### Finding a crystal with a given volume per atom among crystals that contain cadmium

PBEsol calculations in VASP, done one candidate at a time, are used to find which of 12 crystals that contain cadmium has a volume per atom within 0.800 Å³ of 21.080 Å³. For all candidates, the mean atomic mass is known in advance:

```
candidate      structure  mean atomic mass (u)
CdAu           CsCl type                 154.7
Mg4CdO5             Immm                  29.0
Mg3Cd5Si4          P-43m                  62.3
HfTiZn2Cd2Pd2       Pmm2                  99.3
Cd2Hg2Te3S            Pm                 130.1
Cd2Pb2SeS3          P3m1                 101.8
CaMnCdO4            I4mm                  38.8
CdSiBi2            P-4m2                 139.6
CdFe2SiO6          P-3m1                  34.8
GaCd3Pt2           Pn-3m                 132.9
LiCdN             P2_1/c                  44.5
Mn2CdNiSb2           R3m                  87.4
```

Among crystals that contain cadmium, a higher mean atomic mass has mostly gone with a larger volume per atom in earlier results. This guides which candidate to try next.

1. First, Cd2Hg2Te3S is calculated, with a result of 31.927 Å³.
2. This is too high, so we move to a crystal with a lower mean atomic mass: Mg3Cd5Si4, with 62.3 u. It gives 21.055 Å³.

With this result inside the tolerance, the search stops here, after two runs.